The aim was to find which of 12 crystals of space group P3m1 had a volume per atom of 14.37 Å³, within 0.70 Å³. The volume per atom was calculated for one candidate at a time with SevenNet-0 in SevenNet. Each candidate's mean atomic mass, known beforehand, is given in the table below.

| candidate | mean atomic mass (u) |
|---|---|
| Rb2Al2BiSbO7 | 51.36 |
| AlGa3Sb4 | 90.40 |
| Al3InC2O2 | 31.47 |
| GaIn3N4 | 58.78 |
| CaZn2O3 | 36.47 |
| Al2GaSb2As | 73.69 |
| GeSn | 95.67 |
| AlGaInN3 | 42.26 |
| MgMnO2 | 27.81 |
| RbTlSnF6 | 58.06 |
| Mg3MnZn2O6 | 29.55 |
| Al3InN4 | 31.47 |

Previous results for crystals of space group P3m1 indicated that the volume per atom mostly rose with the mean atomic mass, those with a higher mean atomic mass having a larger volume per atom. The search followed this.

The first candidate was Rb2Al2BiSbO7, with a volume per atom of 19.25 Å³. Being too high, the result pointed to a lower mean atomic mass. CaZn2O3 (36.47 u) was calculated next and gave 14.19 Å³. That result was within the tolerance, and the search among the crystals ended with this one.